Calculations with PET-OMat-S in UPET 0.3.1 determine the biaxial strain in the (100) plane at which the strain normal to the plane of HfTaC2 (P-4m2) comes to -1.8 %, within 0.2 %. Runs are available only at -2, -1, +1 and +2 %.

The first run, at -2 %, gives 2.3 %. It is known that a crystal that is stretched in a plane usually gets thinner across it. The value so far being too high, -1 % was chosen next and gave 1.1 %. A linear estimate from the last two results puts the target near +1.4 %. The closest setting is +1 %, which gives -1.0 %. A linear estimate points to roughly +1.8 %, so the next run is at the nearest setting, +2 %. It gives -1.8 %. The value is close enough to the target, so no further run is needed. The search took four runs.